**Which biaxial strain in the (001) plane brings the volume per atom of AgP2 (P2_1/c) to its target value**

The question for this part of the work was at what biaxial strain in the (001) plane the volume per atom of AgP2 (P2_1/c) comes to 18.6 Å³, within 0.1 Å³. We answered it with PBEsol calculations in VASP. The set of settings we were able to run comprises -2, -1, 0, +1 and +2 % and nothing else.

A first run at -1 % yielded 18.1 Å³. The value obtained so far was too low, and since stretching a crystal usually gives it more volume, the search moved to +1 %, which gave 18.4 Å³. A linear estimate from the latest two points places the target at roughly +2.3 %, and the run at the nearest setting, +2 %, returned 18.6 Å³. This lies within the tolerance, so the search ended here after three runs.